### Which shear strain between [110] and [001] gives InP (zinc blende) the wanted mean nearest-neighbour distance

At which shear strain between [110] and [001] does the mean nearest-neighbour distance of InP (zinc blende) reach 2.530 Å, within 0.001 Å? PBEsol calculations in Quantum ESPRESSO answer this. Only the settings 0, +1.2, +2.4 and +3.6 % can be computed.

Run one, at +1.2 %: 2.539 Å. Above the target, and with one run the way to go is unclear. The run at +2.4 % gives 2.535 Å. By a linear estimate the target lies at about +3.9 %. The run at +3.6 %, the nearest setting, gives 2.531 Å. The result lies close enough to 2.530 Å, within the tolerance, and the search is complete.